# Which of the aluminium vacancies has the defect formation energy we are after?

Which of 12 aluminium vacancies has a defect formation energy of 1.343 eV, within 0.300 eV? To find out, we calculate the defect formation energy with r2SCAN in the unnamed code, one candidate at a time.

From previous calculations, the candidates have these values of outward shift of the neighbours:

```
candidate	crystal structure	defect	mean outward shift of neighbours (Å)
ScAl2	cubic Laves	Al vacancy, cell of 23 atoms	-0.080
Al4Ga3AsP6	R3m	Al vacancy (site 4 of 4), cell of 41 atoms	0.003
ZnAl3GaCdO8	R3m	Al vacancy, cell of 27 atoms	0.186
Al4CoIr2	R-3m	Al vacancy (11-fold site), cell of 27 atoms	-0.009
CrAl	P4/nmm	Al vacancy, cell of 31 atoms	-0.028
Sc4AlN5	R-3m	Al vacancy, cell of 39 atoms	0.118
AlGaBi2	P3m1	Al vacancy, cell of 35 atoms	-0.317
Nb2Al3Ni	P6_3/mmc	Al vacancy, cell of 35 atoms	-0.028
Al6InSb7	R3m	Al vacancy (site 6 of 6), cell of 41 atoms	-0.191
Sc3Al2InN6	P3m1	Al vacancy (site 2 of 2), cell of 47 atoms	0.134
ThAl8Fe4	I4/mmm	Al vacancy (10-fold site), cell of 25 atoms	-0.028
SrAlGeH	P3m1	Al vacancy, cell of 35 atoms	1.008
```

The choice is guided by a pattern seen earlier in aluminium vacancies. Those whose outward shift of the neighbours is larger mostly have a higher defect formation energy.

We start with the Al vacancy in ThAl8Fe4, which comes out at 2.347 eV. That is too high, so the next pick has a smaller outward shift of the neighbours: the Al vacancy in ScAl2, at -0.080 Å. It gives 1.292 eV. With this result, the search is over: this is the crystal we wanted, found after two runs.